To find the pressure at which CoNi (P4/mmm) has a density of 9.442 g/cm³ (within 0.030 g/cm³), calculations were run with MEAM using LAMMPS. Within this data set, results can only be looked up at 0, 5, 10 and 15 GPa.

The first run, at 5 GPa, gives 9.073 g/cm³. The current value is too low, and pressure raises the density. The search therefore moves to 10 GPa, which gives 9.263 g/cm³.

Drawing a straight line through the last two results puts the target near 14.7 GPa. The closest setting that can be used is 15 GPa, and it gives 9.440 g/cm³. This meets the target of 9.442 g/cm³ within the tolerance. The search took three runs in total.